**Formation energy screening of crystals that contain zirconium**

The task is to find which of 12 crystals that contain zirconium has a formation energy of −1.02 eV/atom, within 0.04 eV/atom. We calculate the formation energy one candidate at a time with rVV10 in the unnamed plane-wave code.

Each candidate's mean atomic mass is already known and appears below.

| candidate | mean atomic mass (u) |
|---|---|
| Zr2NbCN2 (Pm) | 52.56 |
| ZrSe2 (fluorite) | 83.06 |
| ZrTeSe (P6_3mc) | 99.27 |
| ZrPt3Se4S4 (P2/m) | 93.38 |
| ZrWTe3S (P3m1) | 114.99 |
| Zr3TiSe4S4 (Cm) | 63.81 |
| ZrCu2Cl6 (R-3) | 47.89 |
| Zr3WSe6S2 (P3m1) | 82.95 |
| ZrWTe2Se2 (P3m1) | 114.70 |
| ZrHfSe2S2 (P3m1) | 81.96 |
| Zr3Te2Se2S2 (C2) | 83.44 |
| ZrSn2Se2S4 (C2/m) | 68.31 |

Earlier results show a trend within crystals that contain zirconium. A higher mean atomic mass mostly comes with a higher formation energy, which points to the next candidate.

Starting with ZrHfSe2S2, we obtain −1.50 eV/atom. Too low. The next choice is ZrWTe2Se2, with a higher mean atomic mass of 114.70 u, and it returns −0.51 eV/atom. Fitting a straight line to the last two points gives a mean atomic mass of roughly 97.83 u. Of the remaining crystals, ZrTeSe comes closest at 99.27 u. It yields −0.95 eV/atom. A linear estimate places the target at about 96.82 u in mean atomic mass, so we run ZrPt3Se4S4, whose mean atomic mass of 93.38 u is nearest. The result is −0.60 eV/atom. The value for ZrPt3Se4S4 goes the wrong way despite its mean atomic mass. The rule of thumb has limits, and the search carries on. To bring the value down, we pick a crystal with a lower mean atomic mass, Zr3WSe6S2 at 82.95 u. It gives −1.01 eV/atom. The result lies within the tolerance, so this is the crystal we look for, found after five runs.